### Finding a crystal with a given elastic constant C12 among crystals that contain nitrogen

Which of 13 crystals that contain nitrogen has an elastic constant C12 of 114.1 GPa, within 6.0 GPa? We calculate the elastic constant C12 with optB88-vdW in CP2K, one candidate at a time.

From earlier calculations we already know the formation energy of every candidate. Here they are:

| candidate | formation energy (eV/atom) |
|---|---|
| AgAsN2 (I-42d) | 0.5505 |
| Ge3N4 (Fd-3m) | 0.0157 |
| SrSiN2 (P4/nmm) | -1.0736 |
| ZrHfCN (P3m1) | -1.4675 |
| ScInN2 (P3m1) | -0.9462 |
| Pt2BrN (P-4m2) | 0.3643 |
| Hf2CN4 (P-3m1) | -1.4254 |
| ZrGeN2 (R-3m) | -0.7678 |
| TaN (NiAs type) | -1.2540 |
| GeSnN2 (R-3m) | 0.5139 |
| ZrN (rock salt) | -2.0243 |
| HfVN2 (P-6m2) | -1.4865 |
| HgSiBiN (P3m1) | 0.4580 |

Earlier results tell us something useful here: among crystals that contain nitrogen, the elastic constant C12 is mostly lower when the formation energy is higher. The choice of candidates follows this trend.

The first candidate is TaN, and its elastic constant C12 comes out as 271.3 GPa.

The result is above the target. We therefore pick a crystal with a higher formation energy, GeSnN2 (0.5139 eV/atom), and get 82.6 GPa.

Fitting a straight line through the last two results, the target lies near a formation energy of 0.2188 eV/atom. So we try Pt2BrN, with a formation energy of 0.3643 eV/atom, and obtain 54.5 GPa.

This goes against the rule of thumb: Pt2BrN takes us further from the target. Clearly the formation energy is not the only factor, and the search goes on. We need a higher result, which points to a lower formation energy. ZrGeN2, with -0.7678 eV/atom, gives 80.1 GPa.

We need a higher result, which points to a lower formation energy. SrSiN2, with -1.0736 eV/atom, gives 199.8 GPa.

From a linear estimate based on the last two runs, the target should lie at a formation energy near -0.8547 eV/atom. The closest candidate left is ScInN2, with -0.9462 eV/atom. Its result is 114.1 GPa.

This is within the tolerance, so this crystal is the one we were looking for.